Selecting from films that contain arsenic by electron affinity

The task: find one of 8 films that contain arsenic whose electron affinity is 2.721 eV, within 0.070 eV. We calculate candidates one by one with r2SCAN+SOC in the unnamed plane-wave code. Before these calculations we relax all structures with r2SCAN.

Earlier calculations give the band gap of each candidate. The table lists them.

| candidate | crystal structure | film | band gap (eV) |
|---|---|---|---|
| SrCuAs(11-20) | P6_3/mmc | 8.4 Å | 0.78 |
| CuSiAsS(11-20) | R3m | 7.5 Å | 0.64 |
| Y4ScAs5(100) | I4/m | 9.0 Å | 0.20 |
| CuGeAsSe(11-20) | R3m | 7.9 Å | 0.37 |
| BaHfAs2(11-20) | R-3m | 8.0 Å | 0.54 |
| CuPbAsO4(010) | P-1 | 11.4 Å | 2.10 |
| Sr2Au2AsP(11-20) | P-6m2 | 8.8 Å | 0.68 |
| CuAsS(100) | Pnma | 11.3 Å | 0.30 |

Earlier data on films that contain arsenic show a trend. Those with a larger band gap mostly have a smaller electron affinity. We let this trend guide the search. The search begins with CuGeAsSe(11-20), at an electron affinity of 4.762 eV. This is too high. So we pick a crystal with a larger band gap: SrCuAs(11-20), with 0.78 eV. It gives 2.675 eV. This is the crystal we are looking for, so the search ends.